Which of 8 crystals with the Heusler structure had a Fermi velocity of 1.7 ×10⁵ m/s, within 0.3 ×10⁵ m/s? The Fermi velocity was calculated for one candidate at a time with PBEsol in Quantum ESPRESSO. The volume per atom of the candidates had been calculated before, and the values appear in the table below.

| candidate | volume per atom (Å³) |
|---|---|
| Ni2PdSn | 13.57 |
| InNi2Sn | 15.08 |
| AlNi2Ru | 12.00 |
| MnNi2Ge | 11.67 |
| AlCo2Ag | 12.51 |
| TiZnCu2 | 12.84 |
| CoNi2Sn | 12.58 |
| LiZn2Ag | 14.37 |

This rule held for crystals with the Heusler structure in earlier results: those with a larger volume per atom mostly had a higher Fermi velocity. It shaped the order of the search. The search began with InNi2Sn, which gave 8.3 ×10⁵ m/s. The value was too high, pointing to a smaller volume per atom. The next candidate, TiZnCu2 with 12.84 Å³, gave 4.5 ×10⁵ m/s. That was too high, so the next candidate had a smaller volume per atom: AlNi2Ru, with 12.00 Å³. It gave 1.5 ×10⁵ m/s. This was the crystal in question, since its value lay within the tolerance of the target.